Question: which of 10 crystals of space group Cc has a band gap of 1.4 eV, within 0.1 eV? We calculate the band gap one candidate at a time, using LDA in CP2K.

The mean nearest-neighbour distance of every candidate is already known from earlier calculations. Here they are.

```
candidate	mean nearest-neighbour distance (Å)
SiGe	2.347
SiC3	1.639
Na4CuO3	2.051
Si5GeN8	1.726
Na4SnO3	2.137
AlIn2P3	2.403
AlInBSb3	2.418
Na4PbO3	2.178
BiSbTe3	2.923
Na4GeO3	2.038
```

In earlier results for crystals of space group Cc, candidates whose mean nearest-neighbour distance is larger mostly have a band gap that is smaller. We rely on this when choosing. First up is AlInBSb3, with a band gap of 0.0 eV. Below target. The next choice is Na4GeO3, with a smaller mean nearest-neighbour distance of 2.038 Å. Its result is 1.9 eV. A straight line through the last two results puts the target at a mean nearest-neighbour distance of about 2.138 Å. Of the remaining candidates, Na4SnO3 comes nearest (2.137 Å). It gives 1.8 eV. A linear estimate from the last two points suggests a mean nearest-neighbour distance near 2.533 Å. The closest remaining crystal is AlIn2P3, at 2.403 Å. The result is 1.4 eV. This crystal meets the target of 1.4 eV within the tolerance. We stop here, after four runs.